The search looks among 9 crystals of space group P-4m2 for one with a phonon-limited electron mobility at 300 K of 528.56 cm²/(V s) ± 80.00 cm²/(V s). Candidates are calculated one by one with r2SCAN in VASP 6.6.1. Mobilities combine HSE06 bands (VASP) with GGA electron–phonon couplings (Quantum ESPRESSO).

The candidates and their effective electron masses, as obtained in earlier calculations, are as follows.

```
candidate,electron mass (mₑ)
Ga3BP2N2,0.2
Cd2TeSe,0.1
Al2CO,0.3
MgCdTe2,0.2
AlAgTe2,0.1
InBN2,0.2
GaInP2,0.1
Al2CS,0.3
AlGa2InAs4,0.1
```

Earlier results for crystals of space group P-4m2 show that those with a larger effective electron mass mostly have a lower phonon-limited electron mobility at 300 K. This guides the choice of candidates.

1. Candidate 1, Ga3BP2N2, yields 1203.89 cm²/(V s).
2. The result exceeds the target. Moving to a larger effective electron mass, we take Al2CO (0.3 mₑ), which gives 518.39 cm²/(V s).

This crystal fits the requirement within the tolerance, which completes the search after two runs.